This search looks for the biaxial strain in its plane that brings the mean nearest-neighbour distance of Ge2Bi2Se5 (single layer) to 2.8072 Å, within 0.0008 Å, using LDA in VASP. Possible settings: -0.5, 0, +0.5 and +1 % only.

The first run, at 0 %, gives 2.7967 Å. Stretching a crystal usually moves its atoms apart. With the current value too low, that points to +1 %, which gives 2.8070 Å. This is within the tolerance, so the search ends.